The goal is to find, among 12 crystals that contain yttrium, a crystal whose formation energy is −2.88 eV/atom to within 0.10 eV/atom. The formation energy was computed with r2SCAN+D3(BJ) in the unnamed code, candidate by candidate. These are the mean nearest-neighbour distance values from earlier calculations, one per candidate:

```
candidate  structure  mean nearest-neighbour distance (Å)
Y3InO6            Pc                               2.1956
BaYSe2F       P4/mmm                               2.6852
YSc2AlN4      I4/mmm                               2.1360
Y2Zr2O7        Fd-3m                               2.1291
YScAlN3         P3m1                               2.2108
YScInN3         P3m1                               2.3105
LaYI2O2         Imma                               2.6466
YOs4Sb12        Im-3                               2.6715
YInO3            R32                               2.1761
YSc2InN4      I4/mmm                               2.3019
YBr            P-3m1                               2.9066
Y2Bi2PCl        P3m1                               2.9227
```

Looking at earlier results for crystals that contain yttrium, those with a larger mean nearest-neighbour distance tend to have a higher formation energy. I used that to pick candidates.

The first calculation is for YBr. It gives −1.50 eV/atom. Too high. Moving to a smaller mean nearest-neighbour distance, the next candidate is LaYI2O2 (2.6466 Å), which gives −3.19 eV/atom. The linear estimate from the last two results is a mean nearest-neighbour distance of about 2.6943 Å. BaYSe2F comes closest among those left, with 2.6852 Å, and gives −2.89 eV/atom. This one meets the target of −2.88 eV/atom, so the search ends here after three runs.